**A search over the strain along [001] under uniaxial stress for a target volume per atom in CsBaI3 (Pnma)**

For CsBaI3 (Pnma), the task is to find the strain along [001] under uniaxial stress at which the volume per atom comes to 47.763 Å³, give or take 0.030 Å³. The runs were done with MACE-MPA-0+D3(BJ) in MACE 0.3.16. Keep in mind that we can only run the calculations at -2.25, -1.5, -0.75 and 0 %, so the answer has to be one of those settings.

The first run, at -1.5 %, gives 47.937 Å³.

The current result is too high, and stretching a crystal usually gives it more volume. Putting those two together, the next setting to try was -2.25 %. It gave 47.751 Å³.

That is within the tolerance, so the search stops here.

To hit 47.763 Å³ exactly, interpolation between the runs suggests a setting near -2.202 %.